### Screening crystals of two elements by minimum direct gap

Using VASP 6.6.1 with HSE03, we calculate the minimum direct gap of 15 crystals of two elements, one at a time, looking for a value of 5.803 eV within 0.200 eV. The crystal structures had been relaxed with PBEsol before these calculations were carried out.

The following table gives the known mean atomic mass for each candidate.

<table>
<tr><th>candidate</th><th>mean atomic mass (u)</th></tr>
<tr><td>SnO2 (Pa-3)</td><td>50</td></tr>
<tr><td>Si5Ge (P3m1)</td><td>36</td></tr>
<tr><td>ScN (P6_3/mmc)</td><td>29</td></tr>
<tr><td>CsH (rock salt)</td><td>67</td></tr>
<tr><td>AlSb (zinc blende)</td><td>74</td></tr>
<tr><td>RuSe2 (Pa-3)</td><td>86</td></tr>
<tr><td>ZnS (P6_3mc)</td><td>49</td></tr>
<tr><td>AlF3 (R-3c)</td><td>21</td></tr>
<tr><td>NbO2 (I4_1/a)</td><td>42</td></tr>
<tr><td>TiO2 (Pbca)</td><td>27</td></tr>
<tr><td>Si3N4 (P6_3/m)</td><td>20</td></tr>
<tr><td>In2O3 (R-3c)</td><td>56</td></tr>
<tr><td>Na3Sb (P6_3/mmc)</td><td>48</td></tr>
<tr><td>Sc2O3 (R-3c)</td><td>28</td></tr>
<tr><td>Te2Se (C2)</td><td>111</td></tr>
</table>

In earlier results for crystals of two elements, crystals with a higher mean atomic mass have usually had a smaller minimum direct gap. The search makes use of this trend. The first candidate is CsH, whose minimum direct gap comes out at 2.926 eV. To bring the value up, we pick a crystal with a lower mean atomic mass: Si5Ge, at 36 u. This gives 1.980 eV. The result for Si5Ge moved away from the target, against the rule of thumb, so the mean atomic mass is not all that matters. The search continues. To bring the value up, we pick a crystal with a lower mean atomic mass: Si3N4, at 20 u. This gives 5.725 eV. This is the crystal we were looking for, so the search stops here.